Using the chgnet package with CHGNet 0.3.0, several runs were made to find the biaxial strain in the (001) plane at which ScTaPb2O6 (Pmm2) has an in-plane stress of 4.279 GPa, allowing a difference of 0.400 GPa. Only a fixed set of settings is available for the runs, namely -2, -1, +1 and +2 %.

A first run is made at +1 %, and it gives 2.131 GPa. At this stage the value is too low. Since more stretching needs more tensile stress, the search moved to +2 %, and the calculation there gave 4.141 GPa. This meets the target of 4.279 GPa within the tolerance, and the search ends.